**The lattice parameter c of Fe5Co2Ni2Pd (P4/mmm) as a function of pressure: locating a target value**

For Fe5Co2Ni2Pd (P4/mmm), we look for the pressure that gives a lattice parameter c of 13.436 Å, accepting a deviation of 0.006 Å. The runs are done with VASP 6.6.1 at the PBE level. No settings other than 0, 2, 4 and 6 GPa can be used for a run.

At 0 GPa, the first calculation gives 13.554 Å. Known from physics: pressure usually shortens the lattice parameters. With the current value too high, the search moves to 2 GPa and obtains 13.513 Å. A straight line through the last two runs reaches the target at about 5.8 GPa. The nearest available setting is 6 GPa, which gives 13.435 Å. With this, the target of 13.436 Å is met within the tolerance, and the search stops.